## Worked example: which of the crystals that contain lanthanum has the wanted density

There are 9 candidates, all of them crystals that contain lanthanum. We want one with a density of 4.8 g/cm³, accurate to 0.1 g/cm³. The calculations use WC, run in GPAW. We already have the mean atomic mass for each crystal. It is shown in the table.

```
candidate                  mean atomic mass (u)
LaAu3 (Fm-3m)                               182
LaB6 (Pm-3m)                                 29
LaScO3 (P3m1)                                46
LaAlO3 (cubic perovskite)                    43
LaAl6 (Pm-3m)                                43
LaO (rock salt)                              77
LaCu2 (P6/mmm)                               89
LaGa6 (Pm-3m)                                80
LaN (rock salt)                              76
```

Among crystals that contain lanthanum, a higher mean atomic mass mostly goes with a higher density. This is known from earlier results. It helps us choose the next candidate.

First we take LaCu2. Its density is 7.4 g/cm³. The last result lies above the target. We pick LaScO3, since its mean atomic mass of 46 u is lower. Its result is 5.7 g/cm³. This is too high. So we choose a crystal with a lower mean atomic mass: LaB6, with 29 u. It gives 4.8 g/cm³. The result agrees with the target 4.8 g/cm³ within the tolerance. The search ends with this crystal after three runs.